Which of 8 films that contain nitrogen has a work function of 3.88 eV, to within 0.06 eV? Each candidate is calculated in turn with PBE in VASP. Earlier calculations give the following mean nearest-neighbour distance for the candidates:

| candidate | crystal structure | film | mean nearest-neighbour distance (Å) |
|---|---|---|---|
| GaAl3N4(11-20) | R-3m | 4.4 Å | 2.00 |
| Zr3CN2(10-10) | P-3m1 | 11.4 Å | 2.20 |
| ZrN(110) | rock salt | 6.5 Å | 2.18 |
| ZrHfWN3(010) | Imm2 | 4.5 Å | 2.17 |
| Sc3In2N5(100) | C2/m | 4.7 Å | 2.14 |
| ScN(001) | rock salt | 18.0 Å | 2.23 |
| Nb2CN(11-20) | P3m1 | 8.3 Å | 2.02 |
| CrN(11-20) | WC type | 5.4 Å | 1.93 |

The choice is guided by earlier results for films that contain nitrogen: in these, the work function is mostly smaller where the mean nearest-neighbour distance is larger.

First, ZrN(110) is calculated: 2.99 eV. Too low, so Nb2CN(11-20) is chosen next for its smaller mean nearest-neighbour distance of 2.02 Å. Its result is 3.84 eV. That matches the target of 3.88 eV, and the search stops after two runs.